**Selection of a crystal with a required volume per atom from crystals of space group R3m**

Which of 12 crystals of space group R3m has a volume per atom of 22.9 Å³, to within 0.7 Å³? Candidates are calculated one after another with RPBE in SIESTA 5.4.2. The table below gives the known mean atomic mass for every candidate.

| candidate | mean atomic mass (u) |
|---|---|
| Mg2TeS | 52.1 |
| K2TaNbO6 | 44.8 |
| HfSi3C4 | 38.8 |
| ZnBe3Se3S | 45.2 |
| AlInBi2 | 139.9 |
| GaAlP2 | 39.7 |
| ZnBe3Te3S | 63.4 |
| CdPbTeS | 119.8 |
| BaTiO3 | 46.6 |
| MgZn3SnO6 | 39.6 |
| GaAlN2 | 31.2 |
| GaAlAs2 | 61.6 |

Previous results for crystals of space group R3m suggest that the volume per atom is mostly larger when the mean atomic mass is higher, and the candidates are chosen accordingly.

GaAlP2 is taken as the starting candidate, and its volume per atom is found to be 21.5 Å³. This lies below the target. With its higher mean atomic mass of 45.2 u, ZnBe3Se3S is calculated next and gives 18.4 Å³. For ZnBe3Se3S the value moved in the wrong direction. This indicates that the mean atomic mass does not fully determine the result, and the search goes on. With the value too low, ZnBe3Te3S is chosen next for its higher mean atomic mass of 63.4 u. The calculation returns 22.9 Å³. With this result inside the tolerance, the crystal sought has been found after three runs.